## Transverse strain of MgZnGeO4 (Imma) as a function of strain along [100] under uniaxial stress

We search for the strain along [100] under uniaxial stress that brings the transverse strain of MgZnGeO4 (Imma) to 0.53 % within 0.05 %, using rigid-ion Morse in LAMMPS. The available runs cover -2, -1, +1 and +2 % and no settings in between.

At +2 %, the first run yields -0.52 %. The current result is too low, and a crystal that is stretched in one direction usually shrinks across it. The search therefore tries +1 % next and obtains -0.26 %.

The straight line through the two latest runs hits the target at about -2.0 %. We take -2 %, the nearest setting, and obtain 0.52 %. That meets the target of 0.53 % within the tolerance, and the search stops.